We sought the pressure at which PtReS4 (P2/m) had a lattice parameter b of 3.332 Å, within 0.002 Å, and answered the question with rev-vdW-DF2 in CP2K 2026.2. No settings other than 0, 1, 2 and 4 GPa could be used for the runs.

A first run was made at 4 GPa. It gave 3.302 Å.
Because pressure usually shortens the lattice parameters, and the value up to this point was too low, 1 GPa was taken as the next setting. It yielded 3.333 Å.
This lay within the tolerance of the target, and the search ended there after two runs.
Interpolating between the runs, exactly 3.332 Å would have been reached at about 1.10 GPa.